### Among crystals of two elements, one with the right static permittivity

The goal is a crystal with a static permittivity of 10.1, within 0.5, from a pool of 12 crystals of two elements. Calculations with r2SCAN+D4, run in the unnamed plane-wave code, check the candidates one by one.

The table shows the band gap for every candidate, taken from earlier calculations.

```json
[
  {"candidate": "SiO2", "structure": "C222_1", "band gap (eV)": 6.4},
  {"candidate": "CdS", "structure": "zinc blende", "band gap (eV)": 1.6},
  {"candidate": "AgCl", "structure": "rock salt", "band gap (eV)": 1.5},
  {"candidate": "SiS2", "structure": "Ibam", "band gap (eV)": 3.2},
  {"candidate": "CaO", "structure": "rock salt", "band gap (eV)": 4.2},
  {"candidate": "MgSe", "structure": "R3m", "band gap (eV)": 3.4},
  {"candidate": "SiO2", "structure": "Pa-3", "band gap (eV)": 5.5},
  {"candidate": "SrO", "structure": "rock salt", "band gap (eV)": 3.8},
  {"candidate": "In2Te5", "structure": "I4/m", "band gap (eV)": 1.3},
  {"candidate": "AlN", "structure": "zinc blende", "band gap (eV)": 3.9},
  {"candidate": "RbCl", "structure": "rock salt", "band gap (eV)": 5.6},
  {"candidate": "MgF2", "structure": "P4_2/mnm", "band gap (eV)": 8.1}
]
```

Among crystals of two elements, a larger band gap has mostly gone with a lower static permittivity in earlier results, and the search uses this to pick candidates.

For SiS2, the first candidate, the result is 5.0.

That is too low, so the next candidate should have a smaller band gap: In2Te5, at 1.3 eV. It gives 21.2.

Since the result is too high, the search turns to CdS, whose band gap is larger at 1.6 eV. Its result is 8.9.

The value is below the target, so the next choice is AgCl, with a smaller band gap of 1.5 eV, and it gives 10.3.

This is the crystal the search was looking for, found after four runs.